The goal: among 11 crystals of four elements, find an effective electron mass of 0.84 mₑ. Within 0.02 mₑ is fine. The effective electron mass comes from PBE, run in VASP, candidate by candidate. First, the band gap of each candidate. These come from earlier calculations.

<table>
<tr><th>candidate</th><th>band gap (eV)</th></tr>
<tr><td>YAlIn2N4 (Cm)</td><td>0.671</td></tr>
<tr><td>SiGeSn4N8 (Pm)</td><td>0.658</td></tr>
<tr><td>Sc2AlGaN4 (P-1)</td><td>1.034</td></tr>
<tr><td>Rb2Cd2I3Cl3 (P-4m2)</td><td>0.353</td></tr>
<tr><td>Zn2Al3GaO8 (R-3m)</td><td>3.392</td></tr>
<tr><td>HfSiGeN4 (P2_1/m)</td><td>2.155</td></tr>
<tr><td>Al2CdGeO6 (R3)</td><td>2.507</td></tr>
<tr><td>YScIn2N4 (Cm)</td><td>1.054</td></tr>
<tr><td>BaCaHf2O6 (Imm2)</td><td>4.065</td></tr>
<tr><td>LuAl2GaS6 (R3)</td><td>1.797</td></tr>
<tr><td>AlGa3Cu4O8 (P-3m1)</td><td>0.932</td></tr>
</table>

In crystals of four elements, earlier results link the two. A larger band gap mostly means a larger effective electron mass. We let that steer the choice. First candidate: LuAl2GaS6. Result: 0.28 mₑ. The value is too low, so we move to a larger band gap. We take BaCaHf2O6 (4.065 eV) and get 0.83 mₑ. That matches 0.84 mₑ. This is the one. It took two runs.